## Screening crystals of space group Cmme by maximum zone-centre phonon frequency without LO shift

We look for a crystal with a maximum zone-centre phonon frequency without LO shift of 245 cm⁻¹, give or take 20 cm⁻¹, among 9 crystals of space group Cmme. Each candidate is calculated in turn with PBEsol in the unnamed code.

The table below gives the mean nearest-neighbour distance for each candidate, taken from earlier calculations.

| candidate | mean nearest-neighbour distance (Å) |
|---|---|
| NaAuO | 2.0590 |
| Al2CoCu | 2.4805 |
| LiCuO | 1.8151 |
| In4CuAg | 2.7862 |
| AgAuO | 2.0342 |
| Al2CuRu | 2.5330 |
| WMo | 2.7158 |
| Na4TiP2O9 | 1.7770 |
| NbMo | 2.7094 |

In crystals of space group Cmme, as earlier results show, the maximum zone-centre phonon frequency without LO shift mostly decreases as the mean nearest-neighbour distance becomes larger. This served as our guide in the search.

First we calculate In4CuAg and obtain 215 cm⁻¹. The last result falls short, so we go to WMo, where the mean nearest-neighbour distance is smaller (2.7158 Å). The calculation gives 257 cm⁻¹. That matches the target of 245 cm⁻¹, and the search stops after two runs.